# Which of the crystals that contain zinc has the wanted minimum direct gap

Problem: which of 8 crystals that contain zinc has a minimum direct gap of 0.95 eV, to within 0.10 eV? We calculate the minimum direct gap with SCAN in VASP, one candidate at a time. Before the calculations, all structures were relaxed with a different method, LDA.

As a guide we use the mean atomic mass, known for all candidates and listed below.

| candidate | mean atomic mass (u) |
|---|---|
| Mg6ZnCdSe8 (Cmmm) | 60 |
| Zn4WO7 (F-43m) | 46 |
| ZnS (P6_3mc) | 49 |
| Zn5TeSe4 (R3m) | 77 |
| MgZn2S3 (Cm) | 42 |
| Zn4SeS3 (P3m1) | 55 |
| Zn5CdO6 (Cm) | 45 |
| Zn2SiO4 (I-42m) | 32 |

Among crystals that contain zinc, a higher mean atomic mass has so far mostly gone with a smaller minimum direct gap. This guides the choice of the next candidate. The first calculation, for ZnS, gives 2.92 eV. The value exceeds the target. Next is Zn5TeSe4, with a higher mean atomic mass, namely 77 u. The calculation gives 1.00 eV. That makes it the crystal we set out to find.